### K2S3 (Cmc2_1): adjusting thickness of a film with (100) faces to reach a wanted mean nearest-neighbour distance

The question is at which thickness of a film with (100) faces the mean nearest-neighbour distance of K2S3 (Cmc2_1) reaches 2.506 Å, to within 0.001 Å. We answer it by calculation with r2SCAN in VASP. We should keep in mind that runs can only be made at the following settings: 3.6, 7.2, 10.8 and 14.3 Å.

At 10.8 Å, the starting point, the result is 2.503 Å. We are too low, but one run does not show which direction raises the value. A second run at 3.6 Å gives 2.453 Å. The step led away from the target, so we switch to 14.3 Å on the other side, which gives 2.506 Å. That lies within the tolerance of the target, so the search ends here.